The biaxial strain in the (001) plane is sought at which the band gap of HC5SIO (P2_1/c) comes to 3.316 eV, to within 0.007 eV. Runs use G0W0@r2SCAN with VASP. The crystal structures were relaxed beforehand with HSE06+D3. The answer is limited to the computed settings, which are -0.8, 0, +0.8 and +1.6 %.

A first calculation at -0.8 % yields 3.229 eV. Because the first run, at the end of the range, gave too low a value, all remaining candidates lie on one side. The next is 0 %, with a result of 3.268 eV. A linear estimate through the last two points gives about +0.98 %, so the next run is at +0.8 %. It yields 3.315 eV. The result meets the target of 3.316 eV within the tolerance. The search is complete.